The task is to find, among 16 crystals that contain tantalum, a crystal with an effective hole mass of 2.649 mₑ within 0.070 mₑ. We calculate one candidate after another with PBE, using CP2K. For the geometry, we rely on a prior relaxation with PBEsol. Each candidate's minimum direct gap is known from earlier calculations. The values are as follows.

| candidate | structure | minimum direct gap (eV) |
|---|---|---|
| Ba2ScTaO6 | Pmm2 | 1.413 |
| Ca2TaBiO6 | Pmm2 | 1.968 |
| Y2TaNbO8 | P-4m2 | 2.454 |
| Li2TaSbO6 | R-3 | 3.390 |
| CsLiTaNbO6 | R3m | 2.579 |
| Y2TaNbO8 | C2 | 3.888 |
| YScTa2O8 | P2 | 4.252 |
| TaVO5 | Cm | 1.767 |
| LaTaS2O2 | R-3m | 0.604 |
| TaNb2AsO10 | P4mm | 0.910 |
| TaSi2BiO8 | I-4m2 | 1.702 |
| Ta2Te2S9 | Fdd2 | 0.973 |
| BaTaSbO6 | P312 | 2.755 |
| Ta2NbSbO10 | Pmm2 | 1.683 |
| ScTaO4 | I4_1md | 3.520 |
| Li2TaAsO6 | R-3 | 3.157 |

The choice follows a trend from earlier results. In crystals that contain tantalum, the effective hole mass is mostly larger when the minimum direct gap is larger.

1. The search opens with LaTaS2O2, which gives 0.881 mₑ.
2. To raise the result, we look for a crystal with a larger minimum direct gap. ScTaO4, at 3.520 eV, gives 2.054 mₑ.
3. With the result below the target, we turn to a larger minimum direct gap. The candidate YScTa2O8 has a minimum direct gap of 4.252 eV and gives 2.642 mₑ.

This matches 2.649 mₑ within the tolerance, so the search ends here after three runs.